The question is which of 14 crystals that contain tin has a maximum zone-centre phonon frequency without LO shift of 125.6 cm⁻¹, within 20.0 cm⁻¹. The maximum zone-centre phonon frequency without LO shift is calculated with PET-MAD-S 1.6 in UPET, one candidate at a time.

Known values of the volume per atom from earlier calculations are listed for all candidates.

```
candidate    structure  volume per atom (Å³)
BaCdSn2           Amm2                34.431
AlCuSn2P4          I-4                22.098
LiAg2Sn        Heusler                18.087
Sc2AgSnN4        P-6m2                13.818
Na2SnPbI6       P4/mmm                48.723
InCuSn          I4/mmm                21.052
GeSnC14           Imm2                 7.697
CuPd2Sn         P2_1/m                15.499
SnPb3Te2Se2       Pmmm                31.987
Ru2SnSeS2           Pc                17.902
TlCuSn2P4          I-4                23.821
Ge3SnTe2Se2       Pmmm                25.937
BeAg2SnS4        I-42m                21.154
Ge2SnTe2Se       P-3m1                26.980
```

Earlier results for crystals that contain tin show a trend. Those with a larger volume per atom mostly have a lower maximum zone-centre phonon frequency without LO shift. This guides the choice of candidates.

Run 1: BaCdSn2. Result: 160.0 cm⁻¹.

The last result is too high. A crystal with a larger volume per atom is next. This is Na2SnPbI6, with a volume per atom of 48.723 Å³. It gives 128.9 cm⁻¹.

The tolerance is met. This crystal is the result of the search.